Which of 13 crystals with the zinc-blende structure has a maximum zone-centre phonon frequency without LO shift of 526.2 cm⁻¹, within 20.0 cm⁻¹? We calculate the maximum zone-centre phonon frequency without LO shift for one candidate at a time with PBE in VASP 6.6.1.

Earlier calculations give the bulk modulus of every candidate. The values are listed below.

```
candidate  bulk modulus (GPa)
GaSb                     44.6
SnPb                     29.1
InP                      59.4
InAs                     48.4
SiPb                     40.6
MgO                     116.2
BeS                      92.8
WC                      263.3
GaBi                     35.9
GaAs                     60.6
ZnSe                     56.4
SnC                     122.0
TaC                     225.4
```

The choice follows a trend seen in earlier results for crystals with the zinc-blende structure. When the bulk modulus is higher, the maximum zone-centre phonon frequency without LO shift is mostly higher too.

First we calculate GaBi. The maximum zone-centre phonon frequency without LO shift is 169.4 cm⁻¹. This is too low. So a crystal with a higher bulk modulus is next: TaC, with 225.4 GPa. It gives 622.0 cm⁻¹. This is too high. So a crystal with a lower bulk modulus is next: SnC, with 122.0 GPa. It gives 535.6 cm⁻¹. This crystal is the match. The search took three runs.